Finding the biaxial strain in the (010) plane that gives YTlSeO (Pmm2) a target minimum direct gap

Which biaxial strain in the (010) plane brings the minimum direct gap of YTlSeO (Pmm2) to 1.698 eV within 0.005 eV? r2SCAN runs in VASP 6.6.1 decide it. Before these runs, each structure was relaxed with PBE. Settings other than -0.8, 0, +0.8 and +1.6 % cannot be run.

At 0 % the result is 1.666 eV. The result is too low. To find the direction, a run at +1.6 % follows: 1.601 eV.

The last two points, joined by a straight line, give about −0.79 %. Closest available is −0.8 %, giving 1.700 eV. This lies within tolerance. No further runs are needed.